Finding the biaxial strain in its plane that gives V2SeS3 (single layer) a chosen maximum atomic spin moment

This search asks which biaxial strain in its plane gives V2SeS3 (single layer) a maximum atomic spin moment of 1.143 μB, with a tolerance of 0.006 μB. The answer comes from a series of calculations with PBEsol in CP2K 2026.2. The structures used here were not relaxed with the same method but had been relaxed beforehand with r2SCAN. Only 0, +1, +2 and +4 % are available as settings for the runs, and any answer must be chosen from among them.

To get started, we calculate at 0 % and obtain 1.018 μB.
Since the first run sat at the edge of the available settings and its value was too low, all remaining candidates lie on one side. Of these, +2 % comes next, and it gives 1.087 μB.
If we draw a straight line through the two most recent results, it meets the target near +3.6 %. We therefore run at +4 %, the closest available setting, and get 1.145 μB.
This is close enough to 1.143 μB to count as a match, so no further runs are needed. In total we made three runs.